## Screening cadmium-doped crystals for a wanted change in volume per atom

Target: a change in volume per atom of 2.87 %, within 0.10 %, for one of 12 cadmium-doped crystals. Calculations are done one at a time with PET-OMat-S in UPET 0.3.1.

From previous calculations, the distance to the site's neighbours of each candidate is listed below.

```
candidate    crystal structure                      defect  mean distance to neighbours (Å)
GaIn2As3                  P3m1  Cd-doped, cell of 24 atoms                             2.64
Ga6SbAs5                  P31m  Cd-doped, cell of 36 atoms                             2.63
Y2ScGaN4                   R3m  Cd-doped, cell of 32 atoms                             2.39
ZnCu2GeS4                I-42m  Cd-doped, cell of 40 atoms                             2.55
AlAsN2O                     Cc  Cd-doped, cell of 30 atoms                             2.17
Ba2NaLiH6                Fm-3m  Cd-doped, cell of 40 atoms                             2.05
In7Pt3                   Im-3m  Cd-doped, cell of 40 atoms                             2.86
Al2GaInP4                  R3m  Cd-doped, cell of 32 atoms                             2.53
BiVO4                   I4_1/a  Cd-doped, cell of 24 atoms                             2.47
LiAlH4                   P-43m  Cd-doped, cell of 48 atoms                             1.85
AlGaIn2N4                  I-4  Cd-doped, cell of 32 atoms                             2.23
AlGa3In2As6                 Pm  Cd-doped, cell of 24 atoms                             2.62
```

Guide for the choice: in earlier results for cadmium-doped crystals, a larger distance to the site's neighbours mostly comes with a smaller change in volume per atom.

1. Beginning with Cd-doped ZnCu2GeS4 gives 1.29 %.
2. The result is below target. Next comes Cd-doped AlGaIn2N4, whose distance to the site's neighbours is smaller at 2.23 Å, and it gives 2.41 %.
3. Linear estimate: target at a distance to the site's neighbours near 2.10 Å. Of the remaining candidates, Cd-doped Ba2NaLiH6 at 2.05 Å comes closest. Result: 0.08 %.
4. The rule of thumb fails for Cd-doped Ba2NaLiH6: its result lies further off. The distance to the site's neighbours is only a rough guide. To bring the value up, Cd-doped LiAlH4 is chosen (distance to the site's neighbours 1.85 Å, smaller). Result: 2.88 %.

This crystal fits the target, and the search ends after four runs.